Target: a band gap of 1.45 eV, within 0.10 eV, among 11 crystals that contain indium. Calculations are mBJ in VASP, one candidate per run. Before these runs, the structures were relaxed with r2SCAN. Known beforehand for all candidates: the mean atomic mass, as follows.

| candidate | mean atomic mass (u) |
|---|---|
| AlInO3 (C2/m) | 38.0 |
| GaInAs2 (P3m1) | 83.6 |
| Al2InSb3 (Imm2) | 89.0 |
| InO (I4/mmm) | 65.4 |
| Al3GaIn2As6 (Cm) | 69.2 |
| LuScAlInO6 (R3) | 45.8 |
| Sc3InN4 (C2/c) | 38.2 |
| NaInW2O8 (I-4) | 52.8 |
| Sc3InO6 (Cm) | 34.6 |
| ScAl4GaIn2O12 (P1) | 32.2 |
| InAuS2 (R-3m) | 94.0 |

I go by a trend among crystals that contain indium: a higher mean atomic mass usually comes with a smaller band gap.

1. The first candidate is ScAl4GaIn2O12, and its band gap comes out as 4.27 eV.
2. Above target. Next candidate: InO, mean atomic mass 65.4 u, which is higher. It gives 1.90 eV.
3. Linear estimate: mean atomic mass about 71.7 u. Nearest remaining: Al3GaIn2As6, 69.2 u. Result: 1.53 eV.

Close enough to 1.45 eV. This is the one.